One at a time, candidates from 14 crystals that contain zinc are calculated with PBE in Quantum ESPRESSO 7.5 until one shows a mean nearest-neighbour distance of 2.183 Å, within 0.030 Å. The search can draw on the mean atomic mass of each candidate, already known and given in the table below.

```
candidate  structure  mean atomic mass (u)
La2ZnNiO6        R-3                    50
La2ZnO4         Cmce                    58
Mg6ZnO7         R-3m                    23
ZnCd5O6        P-6m2                    60
ZnNi3C         Pm-3m                    51
SrMgZnN2        P2/m                    41
Zn2Ga2Au        Ccc2                    93
MgZn5O6         P3m1                    37
MgZn2CdO4       Amm2                    41
Zn3Se2S         P3m1                    64
ZnTe          P6_422                    96
Ta2Zn2O7        C2/m                    55
Mg3ZnCdO5         Cm                    33
Mn4Zn3Au      P4/mmm                    77
```

Earlier results for crystals that contain zinc show that those with a higher mean atomic mass mostly have a larger mean nearest-neighbour distance. This relation guides the choice among the candidates. The calculation for the first candidate, Mg3ZnCdO5, yields 2.011 Å. The result is too low. The next candidate therefore has a higher mean atomic mass: La2ZnNiO6, at 50 u, which gives 2.028 Å. This is too low, so a crystal with a higher mean atomic mass comes next: Zn3Se2S, with a mean atomic mass of 64 u. It gives 2.415 Å. A linear estimate from the last two results places the target near a mean atomic mass of 56 u. The closest remaining candidate is Ta2Zn2O7, at 55 u, which yields 1.894 Å. The last two results, joined by a straight line, point to a mean atomic mass of about 60 u. The next candidate is ZnCd5O6, whose mean atomic mass of 60 u comes closest, and it gives 2.218 Å. A straight line through the last two results suggests a mean atomic mass near 59 u. La2ZnO4, at 58 u, is the nearest remaining candidate and yields 2.184 Å. This crystal meets the target, and the search ends after six runs.